Among 14 crystals of space group Pm-3m, we look for one with a density of states near the Fermi level of 1.05 states/eV per atom ± 0.04 states/eV per atom. Candidates are calculated one by one with LDA in Quantum ESPRESSO. The crystal structures were relaxed beforehand with PBEsol. The mean atomic mass of each candidate is already known:

| candidate | mean atomic mass (u) |
|---|---|
| Cr4C3N | 32.3 |
| Hf4C3N | 95.5 |
| GaCd3N | 84.2 |
| Fe4N | 47.5 |
| Hf3CrN4 | 80.4 |
| Hf3InN4 | 88.3 |
| GaFe3C | 49.9 |
| Fe4P | 50.9 |
| GaCu3N | 54.9 |
| ZrHf3N4 | 85.3 |
| V4C3N | 31.7 |
| Zr4C3N | 51.9 |
| Hf3TiN4 | 79.9 |
| Zn3GaN | 56.0 |

For crystals of space group Pm-3m, a higher mean atomic mass has mostly gone with a lower density of states near the Fermi level in earlier results, and the choice follows this.

Starting with Hf4C3N, the calculation gives 0.17 states/eV per atom.

The value falls short of the target, so the choice moves to a lower mean atomic mass. Fe4N (47.5 u) gives 1.14 states/eV per atom.

The last two results give a linear estimate of about 52.0 u for the mean atomic mass. Among the rest, Zr4C3N (51.9 u) is nearest. It gives 0.20 states/eV per atom.

By a straight line through the last two points, the target lies near a mean atomic mass of 47.9 u. GaFe3C, with 49.9 u, comes closest and gives 1.03 states/eV per atom.

With this result the target 1.05 states/eV per atom is met, and this crystal is the answer.